The task is to find, among 11 crystals of 5 elements, one with a band gap of 1.878 eV within 0.100 eV. Each candidate is calculated in turn with PBEsol in VASP 6.6.1. The mean nearest-neighbour distance of each candidate is known from earlier calculations:

```
candidate       structure  mean nearest-neighbour distance (Å)
GaAuHg2Se3S            Cm                                2.437
LaSc2Al2Bi3O12        P-4                                2.021
ZrTi2TaSi4Ge4        C222                                2.589
BaMgHfTiO6           Pmmm                                2.134
TiNiWMoGe8             Pm                                2.548
BaSrCaWO6             I-4                                2.107
KLaZrTiO6            P2/m                                2.112
CsKZnS2O6             R3m                                1.855
TiTaNbVO8              Pm                                1.937
KCdCO3F             P-6m2                                1.763
NbAlSiGeO8          I-4m2                                1.735
```

Earlier results for crystals of 5 elements show that those with a larger mean nearest-neighbour distance mostly have a smaller band gap. This guides the choice of the next candidate. Candidate one, TiTaNbVO8, has a band gap of 0.000 eV. Too low. Next is KCdCO3F, chosen for its smaller mean nearest-neighbour distance of 1.763 Å, and it gives 1.868 eV. That matches the target of 1.878 eV, and the search stops after two runs.